The task is to find which of 11 crystals of four elements has a band gap of 4.229 eV, within 0.100 eV. The band gap is calculated for one candidate at a time with G0W0@PBE in ABINIT 10.8.3. The crystal structures had been relaxed beforehand with PBE+D3(BJ).

The table below gives the known mean atomic mass of every candidate.

| candidate | structure | mean atomic mass (u) |
|---|---|---|
| ZrHfSe2S2 | Pm | 82 |
| WMoSe2S2 | P-6m2 | 84 |
| TiHgCl2O2 | Pmm2 | 59 |
| TiZnCl2O2 | Pmm2 | 36 |
| CdHgI2Br2 | P-4m2 | 121 |
| Na2CuBr2Cl | P3m1 | 51 |
| CaTiCl2O2 | Pmm2 | 32 |
| KCuH2O2 | C2 | 23 |
| TiCdCl2O2 | Pmm2 | 44 |
| HfPtSe2S2 | P2/m | 99 |
| ZrHfSe3S | P3m1 | 90 |

Earlier results show that for crystals of four elements the band gap is mostly smaller when the mean atomic mass is higher. The choice of candidates follows this trend.

1. The search begins with TiHgCl2O2, which gives 2.924 eV.
2. As the result lies below the target, CaTiCl2O2 is chosen next for its lower mean atomic mass of 32 u. It yields 4.254 eV.

The result agrees with the target of 4.229 eV within the tolerance, and this crystal is therefore the one that was sought.